The biaxial strain in the (0001) plane at which Sb4Se3 (R-3m) attains a given strain normal to the plane

Which biaxial strain in the (0001) plane brings the strain normal to the plane of Sb4Se3 (R-3m) to 2.636 %, within 0.500 %, was established by successive r2SCAN+D3(BJ) calculations with VASP. Only the settings -3, -1.5, +1.5 and +3 % can be examined, as the runs are restricted to these values.

At −3 %, the initial run yields 5.443 %.
Because a crystal that is stretched in a plane usually gets thinner across it, a result that is too high points to the side of the range where −1.5 % lies, and the run at that setting gave 2.554 %.
This lies within the tolerance, and the search ended there.